We want the pressure at which MgAl2GeC (P3m1) has a density of 3.64 g/cm³, within 0.01 g/cm³. To find it, runs are made with r2SCAN in VASP. Calculations can be run only at the following settings: 0, 1.5, 3, 4.5 and 6 GPa.

We begin at 6 GPa, which gives 3.75 g/cm³. The current value is too high. It is known that pressure raises the density, so the appropriate next step is 4.5 GPa, for which the value is 3.70 g/cm³. From the last two runs, a linear estimate places the target near 2.7 GPa. The run at 3 GPa, the nearest available, yields 3.65 g/cm³. This is within the tolerance of the target, and the search is complete.